Among 10 crystals of two elements, one with a minimum direct gap of 6.048 eV, within 0.200 eV, is sought. Candidates are calculated one at a time with HSE06 in VASP 6.6.1. The calculations start from structures already relaxed with r2SCAN+rVV10.

The known mean atomic masses of the candidates are listed below.

| candidate | mean atomic mass (u) |
|---|---|
| BaO (P4/nmm) | 77 |
| SnS (zinc blende) | 75 |
| CO2 (rutile) | 15 |
| WS2 (P6_3/mmc) | 83 |
| SnS2 (P6_3mc) | 61 |
| BN (Fmm2) | 12 |
| MoO3 (Cmcm) | 36 |
| SiS2 (CdI2 type) | 31 |
| MoCl6 (Im-3m) | 44 |
| SiGe3 (Imm2) | 61 |

Earlier results for crystals of two elements link mean atomic mass and minimum direct gap: where the mean atomic mass is higher, the minimum direct gap is mostly smaller. This rule guides the search.

1. First up is MoCl6, with a result of 2.430 eV.
2. Too low, so the search moves to a lower mean atomic mass. BN, at 12 u, gives 5.938 eV.

Its result matches the target of 6.048 eV within the tolerance, and the search stops after two runs.